### Locating the biaxial strain in its plane that yields a desired film height for SbAsTe2S (single layer)

For SbAsTe2S (single layer), we vary the biaxial strain in its plane until the film height matches 6.791 Å to within 0.010 Å, calculated with PBE in Quantum ESPRESSO 7.5. No setting other than -2, -1, 0, +1 and +2 % can be sampled.

Starting from 0 %, the calculation gives 6.670 Å. The value is too low. To learn which way to move, a second run at +1 % is made, giving 6.605 Å. Drawing a straight line through the last two results points to about −1.9 %. The run at −2 %, closest to this, gives 6.794 Å. The search is complete after three runs, since this value matches the target within the tolerance.